For FeSe (Cmme), the density should come to 6.255 g/cm³, within 0.030 g/cm³. Calculations with rev-vdW-DF2 in VASP 6.6.1 determine the pressure needed. Calculations are available only at the following settings: 0, 1, 2 and 4 GPa.

At 0 GPa, the result is 6.104 g/cm³. So far the result is too low. It is known that pressure raises the density. The search therefore continues with 2 GPa and obtains 6.415 g/cm³.

The last two runs, joined by a straight line, point to about 1.0 GPa. The run at 1 GPa, the nearest setting, gives 6.275 g/cm³. The result is close enough to the target of 6.255 g/cm³, and the search stops here.